Which biaxial strain in the (010) plane gives Zn2As2O7 (C2/m) a band gap of 1.68 eV within 0.01 eV? Runs with PBE in VASP answer this. Runs are possible only at -2.4, -1.2, 0, +1.2 and +2.4 %.

Starting at 0 %, the result is 1.74 eV. The value is too high, and the direction is not yet known. A second run at +2.4 % gives 1.61 eV. A straight line through the last two runs reaches the target at about +1.1 %. The nearest available setting, +1.2 %, gives 1.67 eV. That matches 1.68 eV within tolerance, and the search stops here, after three runs.